We seek the share of Te replaced by S at which ZnTe (wurtzite) has a lattice parameter c of 6.534 Å, to within 0.040 Å, and determine it with Stillinger-Weber calculations in LAMMPS 22 Jul 2025. We are restricted to the settings 0, 16.7, 66.7, 83.3 and 100 %, since these are the only ones for which calculations can be run.

A first calculation at 100 % yields 6.244 Å. Because the opening run used a setting at the end of the range and fell short, every remaining candidate lies on a single side of it. We take 66.7 % next and obtain 6.537 Å. That is within the tolerance, and the search stops here. An interpolation between the runs places the exact value of 6.534 Å at about 67.0 %.